Which of 10 point defects in crystals that contain selenium has a maximum atomic orbital moment of 0.037 μB, to within 0.005 μB? To answer this, the maximum atomic orbital moment is calculated with PBEsol+SOC in VASP 6.6.1 for one candidate at a time. Relaxation of the crystal structures was carried out in advance with r2SCAN. Earlier calculations provide the maximum atomic spin moment for every candidate, as given in the following table.

```
candidate  crystal structure                      defect  max. spin moment of an atom (μB)
CdSe                wurtzite  Mn-doped, cell of 36 atoms                             4.243
PbSe               rock salt  Ta-doped, cell of 32 atoms                             0.547
InHgAsSe                 R3m  Ti-doped, cell of 28 atoms                             0.663
MnGa2Se4                 I-4                      25% Ge                             4.119
GaCuSe2                I-42d  Ti-doped, cell of 32 atoms                             0.753
BeSe             zinc blende  Ge-doped, cell of 54 atoms                             0.507
MgSe             zinc blende  Ge-doped, cell of 54 atoms                             0.564
InCuSe2                I-42d                      25% Ni                             0.691
Mg2CdSe3                  Cc                    5.56% As                             0.268
Bi2SeO2               I4/mmm  Cr-doped, cell of 25 atoms                             2.890
```

For point defects in crystals that contain selenium, earlier results suggest that a larger maximum atomic spin moment usually accompanies a smaller maximum atomic orbital moment, and the candidates are chosen with this in mind.

1. For Ti-doped InHgAsSe, the first candidate, the calculation yields 0.018 μB.
2. Since the value falls short of the target, the next candidate should have a smaller maximum atomic spin moment. The choice falls on Mg2CdSe3 with 5.56% As (0.268 μB), which gives 0.044 μB.
3. A linear estimate from the last two results suggests a maximum atomic spin moment of roughly 0.374 μB. Among the candidates left, Ge-doped BeSe (0.507 μB) is nearest, and its calculation yields 0.035 μB.

This crystal thus satisfies the criterion, and the search ends here.